We now seek, among 11 crystals that contain carbon, a crystal with a minimum direct gap of 1.39 eV, allowing 0.10 eV. The minimum direct gap is obtained with PW91 in FLEUR MaX-R8.1 for one candidate after another. A word on the structures: they were relaxed with PBE before the calculations reported here.

The mean atomic mass is already known for all candidates. It is listed in the following table.

\begin{tabular}{lrr}
\hline
candidate & structure & mean atomic mass (u) \\
\hline
SiC2 & P3m1 & 17.4 \\
Lu3C2I & P-3m1 & 112.6 \\
SiC & P3m1 & 20.0 \\
TiSiC2 & R3m & 25.0 \\
SiC & P6\_3mc & 20.0 \\
BC2N & P222\_1 & 12.2 \\
SnC & wurtzite & 65.4 \\
SiC & zinc blende & 20.0 \\
HfTiC2 & R3m & 62.6 \\
TiSiC2 & P3m1 & 25.0 \\
Y3C2I & P-3m1 & 69.6 \\
\hline
\end{tabular}

Among crystals that contain carbon, a higher mean atomic mass has mostly gone together with a smaller minimum direct gap in earlier results, and the search makes use of this.

The search starts with Lu3C2I. Its minimum direct gap is 0.41 eV.

Since the value is too low, the next candidate is Y3C2I, with a lower mean atomic mass of 69.6 u. Its result is 0.35 eV.

With Y3C2I the value moved the wrong way. The mean atomic mass guides the search, but it does not decide everything, and we carry on. Since the value is too low, the next candidate is HfTiC2, with a lower mean atomic mass of 62.6 u. Its result is 0.36 eV.

This is too low, so the next candidate should have a lower mean atomic mass: TiSiC2 (R3m), with a mean atomic mass of 25.0 u. It gives 1.38 eV.

The result meets the target of 1.39 eV within the tolerance, and this crystal is the one sought.